**Setting share of Sc replaced by Al so that Sc3GaO6 (R3) has the wanted volume per atom**

Which share of Sc replaced by Al gives Sc3GaO6 (R3) a volume per atom of 8.85 Å³, within 0.10 Å³? Each run is a PBEsol calculation in Quantum ESPRESSO. Calculations can be done at 0, 33.3, 66.7 and 100 % only.

Initial setting 33.3 % gives 10.18 Å³. Above target. To find the direction, a second run at 0 %: 11.05 Å³. Wrong direction. Next run on the other side, at 66.7 %: 9.48 Å³. The last two points put the target near 93 % on a straight line. Run at 100 %, the nearest available, gives 8.86 Å³. This is within the tolerance, so the search ends.